Among 10 films with (010) faces, which one has an electron affinity of 4.953 eV, within 0.100 eV? Calculations with revPBE in GPAW check one candidate at a time. Before these calculations, the structures were relaxed with PBEsol.

Earlier calculations give the band gap of each candidate. The table lists them.

```
candidate        crystal structure    film  band gap (eV)
HfO2(010)                   Pca2_1  10.0 Å            3.6
Ga5As3P2(010)                   Cm   5.9 Å            0.3
MgZn2O3(010)                  Imm2  19.4 Å            1.6
GaIn2AsP2(010)                Imm2   8.2 Å            1.1
Na2CdSnSe4(010)               C2/m   9.9 Å            0.5
Sc2GaN3(010)                  Immm   4.5 Å            1.3
Ga2InP3(010)                  Imm2   5.9 Å            0.3
Al3Ga2AsP4(010)                 Cm   3.9 Å            2.1
Li2AgCl3(010)                 Immm   5.2 Å            3.3
Si2GeN4(010)                P2_1/m   4.4 Å            0.8
```

Earlier results for films with (010) faces help here. In these, the electron affinity is mostly smaller when the band gap is larger. First candidate: HfO2(010). Result: 3.409 eV. The result is below the target. We pick a crystal with a smaller band gap. This is MgZn2O3(010), at 1.6 eV. It gives 4.347 eV. The value is too low. A smaller band gap should help, so we try Si2GeN4(010) (0.8 eV). It gives 5.022 eV. So this is the crystal we wanted. It meets 4.953 eV.